**Biaxial strain in the (010) plane and the minimum optical phonon frequency of Si (C2/m)**

Target: a minimum optical phonon frequency of 75.15 cm⁻¹ ± 1.00 cm⁻¹ for Si (C2/m). Setting varied: biaxial strain in the (010) plane. Method: PBEsol in the unnamed plane-wave code. Runs are available only at 0, +1.2, +2.4 and +3.6 %.

The search starts at +2.4 %, where the value is 82.88 cm⁻¹. Above target. A second point at +3.6 % is needed to see the direction and gives 89.20 cm⁻¹. From the last two runs, a straight line places the target at roughly +0.9 %, so the nearest available setting, +1.2 %, is run next and gives 75.50 cm⁻¹. The result matches the target of 75.15 cm⁻¹ within the tolerance, so the search stops after three runs.